So, for TiO2 (P6_3/mmc): which pressure brings its density to 1.855 g/cm³, to within 0.007 g/cm³? We'll work it out with LAK, using VASP. Keep in mind that the choices are 0, 2, 4, 6 and 8 GPa. We can't do a run at any other setting.

Our first run is at 0 GPa, and it comes out at 1.785 g/cm³. So far the result is too low. The physics helps here: pressure raises the density. Following that, we pick 2 GPa, which comes out at 1.819 g/cm³. A straight line through the last two runs hits the target at about 4.1 GPa. The nearest setting we can use is 4 GPa, which gives 1.854 g/cm³. That's within the tolerance of the target, so we can stop here.